The goal here is to find the biaxial strain in the (0001) plane at which Sb2S3 (R-3m) has a density of 4.587 g/cm³, within 0.005 g/cm³. We answer this with r2SCAN+D4, using VASP 6.6.1. You may choose only among -0.75, 0, +0.75 and +1.5 %, since no other settings can be run.

The first run, at −0.75 %, gives 4.660 g/cm³. At this point the value is too high. It is known that stretching a crystal usually lowers its density, so the search moves to 0 %. The result there is 4.624 g/cm³.

The last two runs define a straight line, which crosses the target at about +0.77 %. At +0.75 %, the nearest available setting, the result is 4.588 g/cm³. This is within the tolerance, so the search ends after three runs.